My target is a transverse strain of 0.38 % for Mg2SeS (P4/mmm), with a tolerance of 0.04 %. I vary the strain along [110] under uniaxial stress and calculate each setting with MACE-MPA-0 in MACE. I can only run calculations at the following settings: -1.5, -0.75, +0.75 and +1.5 %.

I started at +0.75 %, which gives -0.17 %.

The value so far was too low. Since a crystal that is stretched in one direction usually shrinks across it, I moved to -0.75 %, on the side this points to, and obtained 0.18 %.

A straight line through the last two runs reaches the target at about -1.61 %. The nearest available setting is -1.5 %, which gives 0.37 %.

This is within the tolerance, so I stopped the search after three runs.